This search goes through 8 crystals that contain niobium to find one with an effective hole mass of 1.213 mₑ, within 0.040 mₑ. The effective hole mass is calculated for one candidate at a time, using PBEsol in SIESTA.

The table below lists the minimum direct gap for each candidate, as found in earlier calculations.

```
candidate   structure  minimum direct gap (eV)
NbAlO4          I-4m2                      1.8
Nb2SnPb3O9         Cm                      1.3
TaNbAg2O6         R-3                      1.5
NbSbS4            I-4                      0.6
ScNbO4          P-4m2                      2.1
MgTaNbO6      P-42_1m                      2.4
Nb2GeO6         P-3m1                      1.6
YTaNbAlO8          P2                      3.5
```

Among crystals that contain niobium, a larger minimum direct gap has mostly gone together with a larger effective hole mass in earlier results, which helps guide the choice here.

First up is YTaNbAlO8, with an effective hole mass of 2.132 mₑ. The result is above the target, so we move to a smaller minimum direct gap and try ScNbO4, at 2.1 eV. It gives 1.225 mₑ. This crystal meets the target of 1.213 mₑ within the tolerance, and the search ends.